Finding a crystal with a given Fermi velocity among crystals of space group Cmmm

Which of 11 crystals of space group Cmmm has a Fermi velocity of 3.853 ×10⁵ m/s, within 0.100 ×10⁵ m/s? We calculated the Fermi velocity with PBE in VASP 6.6.1, one candidate at a time. Before these calculations, the structures were relaxed with PBEsol.

Below, the candidates are listed with their known mean atomic mass.

```
candidate  mean atomic mass (u)
TiTa                     114.41
Cu3Rh                     73.39
AgMo                     101.91
FeCo                      57.39
Cu3Ru                     72.93
AgW3                     164.85
Fe2NiPt                   91.37
WMo                      139.90
TaW                      182.39
Co2NiPt                   92.91
Mn2NiPt                   90.91
```

The choice of candidates followed a trend from earlier results for crystals of space group Cmmm. In these, the mean atomic mass and the Fermi velocity mostly rise together.

We began with Mn2NiPt, which gives 4.098 ×10⁵ m/s.

To lower the result, we chose Cu3Rh, whose mean atomic mass is lower (73.39 u). This gives 3.869 ×10⁵ m/s.

The result is within the tolerance, so the search ends with this crystal after two runs.